The biaxial strain in the (0001) plane is varied until the density of AlGaSbAs (R3m) lies within 0.01 g/cm³ of 4.56 g/cm³. The density is obtained with PBE in GPAW. Only the settings -2, -1, 0, +1 and +2 % are available for calculation.

At +1 %, the first run yields 4.49 g/cm³.

The last result was too low. The relevant physical fact is that stretching a crystal usually lowers its density. Accordingly, −1 % was chosen next. This run gave 4.63 g/cm³.

The last two runs, joined by a straight line, point to about 0.0 %. The closest available setting, 0 %, gives 4.56 g/cm³.

The target is met within the tolerance. The search ends with this run.